**Tuning the mean nearest-neighbour distance of Cs2AgBiCl6 (Fm-3m) by biaxial strain in the (111) plane**

Here the biaxial strain in the (111) plane is varied until the calculated mean nearest-neighbour distance of Cs2AgBiCl6 (Fm-3m) lies within 0.003 Å of 2.888 Å. All runs use r2SCAN in GPAW 26.7.0. Calculations are limited to a fixed set of settings, namely -3.6, -2.4, -1.2 and 0 %.

The initial run is made at -3.6 % and returns 2.870 Å.

It is known that stretching a crystal usually moves its atoms apart. With the value so far too low, the workflow continues on the side this indicates and calculates -1.2 %, which yields 2.903 Å.

A linear estimate based on the last two runs gives about -2.3 %, and the run at the nearest available setting, -2.4 %, results in 2.886 Å.

The result is within the tolerance, so the workflow accepts it and stops the search.